Among 9 crystals of three elements, one with a transverse speed of sound of 3.80 km/s within 0.10 km/s is the goal. We compute the transverse speed of sound candidate by candidate with HISS in the unnamed plane-wave code.

For each candidate, earlier calculations already provide the mean nearest-neighbour distance. The following table summarises these values.

\begin{tabular}{lrr}
\hline
candidate & structure & mean nearest-neighbour distance (Å) \\
\hline
MgZnS2 & P3m1 & 2.3630 \\
TaV3C4 & Pm-3m & 2.0996 \\
TiPtGe & half-Heusler & 2.5581 \\
Y3GaO & Pm-3m & 2.5350 \\
Mg2Sc6O & Fm-3m & 2.4446 \\
Mg2Sc6N & Fm-3m & 2.4326 \\
VSnO4 & Cmmm & 1.9262 \\
CaGeO3 & cubic perovskite & 2.0088 \\
ZnCd3Te4 & P3m1 & 2.7583 \\
\hline
\end{tabular}

The choice follows a trend from earlier results for crystals of three elements: those with a larger mean nearest-neighbour distance mostly have a lower transverse speed of sound.

We begin with Y3GaO and obtain 3.04 km/s. Too low, so we pick a crystal with a smaller mean nearest-neighbour distance. The choice is Mg2Sc6N, at 2.4326 Å, which gives 4.15 km/s. A straight line through the last two results puts the target at a mean nearest-neighbour distance of about 2.4649 Å. Of the candidates left, Mg2Sc6O comes nearest with 2.4446 Å, and it gives 3.97 km/s. The search finds no crystal that meets the target. Its rule and the data collected so far limit the mean nearest-neighbour distance of the wanted crystal to the range from 2.4446 Å to 2.5350 Å, but the list of untried candidates contains none in that range. Mg2Sc6O gives the nearest value, 3.97 km/s.